What pressure puts the lattice parameter c of Sn3Te2Se (P-3m1) at 10.148 Å? Within 0.030 Å is good enough. We try settings one by one with PET-OMAD-S in UPET. Runs are possible at 0, 2, 4 and 8 GPa. That's the full list.

Start with 0 GPa. It comes out at 10.672 Å. The last value was too high. We know pressure usually shortens the lattice parameters. That tells us the side to search. 2 GPa is next, and it gives 10.521 Å. The straight line through the last two results reaches the target near 6.9 GPa. So next is 8 GPa, the closest we have. That gives 10.134 Å. This one is within the tolerance. So we are finished. It took three runs.